## Searching crystals that contain titanium for a target formation energy

Our task is to find, among 12 crystals that contain titanium, a crystal with a formation energy of -0.556 eV/atom, within 0.090 eV/atom. Each candidate gets its own PBEsol calculation in Quantum ESPRESSO. Here is the mean nearest-neighbour distance for each candidate, taken from earlier calculations.

```
candidate,mean nearest-neighbour distance (Å)
CdTiO3 (R32),2.0060
TiRu6Mo (P4/mmm),2.6795
TiNbCrN3 (P-3m1),2.0951
Ti4Al3Cu (I4/mmm),2.7642
TiSiGe (Fdd2),2.5675
Li2TiWO6 (P4/mmm),1.9803
TiNiSi2 (P4/mmm),2.5716
KTiPI (R3m),2.7606
Ba2TiPbO6 (Fm-3m),2.1722
ZrTi3O8 (C222),1.9378
Li5TiAs2N (P4/mmm),2.1918
TiTa5C6 (Cmmm),2.1907
```

We lean on a trend from earlier results. In crystals that contain titanium, the ones with a larger mean nearest-neighbour distance mostly show a higher formation energy, and that tells us where to look.

We try CdTiO3 first and find -2.267 eV/atom.

The result is below the target, so we go for a larger mean nearest-neighbour distance. With TiSiGe, at 2.5675 Å, we get -0.576 eV/atom.

This crystal meets -0.556 eV/atom, and we need to look no further.